Finding the share of Ti replaced by Sr that gives Ti (hcp) a chosen lattice parameter a

At which share of Ti replaced by Sr does the lattice parameter a of Ti (hcp) reach 2.96 Å, within 0.01 Å? Calculations with MACE-MPA-0 in MACE answer this. Calculations are available only at the following settings: 0, 2.08, 3.12 and 5.56 %.

The first run, at 2.08 %, gives 2.93 Å.

The result is too low, but one run says nothing about the direction. A second run at 3.12 % gives 2.94 Å.

From a straight line through the two most recent results, the target lies at about 5.2 %. So the next run is at 5.56 %, the nearest available setting. It gives 2.96 Å.

So the answer is 5.56 %, where the value is 2.96 Å. The search needed three runs.